Matching a wanted band gap within crystals of four elements

This search looks for a crystal with a band gap of 3.15 eV, within 0.10 eV, among 10 crystals of four elements. Each candidate in turn gets an LAK calculation in VASP. Before these calculations, we relax all crystal structures with r2SCAN. The mean atomic mass of each candidate is already known and appears in the table below.

```json
[
  {"candidate": "Sr3HfSn2O9 (P4/mmm)", "mean atomic mass (u)": 54.85},
  {"candidate": "Hf2TiCN2 (I4/mmm)", "mean atomic mass (u)": 74.15},
  {"candidate": "Si4Ge4SnC (R3m)", "mean atomic mass (u)": 53.36},
  {"candidate": "SrCa3Zn2N4 (Amm2)", "mean atomic mass (u)": 39.46},
  {"candidate": "HfSiGe2O8 (Cmmm)", "mean atomic mass (u)": 39.99},
  {"candidate": "AlPd6BBi (P-6)", "mean atomic mass (u)": 98.37},
  {"candidate": "In4GeSb2Te (I-42m)", "mean atomic mass (u)": 112.88},
  {"candidate": "Sr2Ca2As2O (Cmm2)", "mean atomic mass (u)": 60.18},
  {"candidate": "SrAgSF (P4/nmm)", "mean atomic mass (u)": 61.64},
  {"candidate": "ZrPtP2Cl2 (P2/m)", "mean atomic mass (u)": 69.86}
]
```

Earlier results for crystals of four elements show that those with a higher mean atomic mass mostly have a smaller band gap. This guides the choice of the next candidate.

The search begins with In4GeSb2Te. Its band gap comes out at 0.33 eV.

Since the value is too low, the next choice is SrAgSF, with a lower mean atomic mass of 61.64 u. The calculation returns 2.03 eV.

To bring the result up toward the target, we choose a lower mean atomic mass: HfSiGe2O8 with 39.99 u, giving 3.43 eV.

Since the value is too high, the next choice is Sr3HfSn2O9, with a higher mean atomic mass of 54.85 u. The calculation returns 3.15 eV.

The search therefore ends with this crystal as the one sought.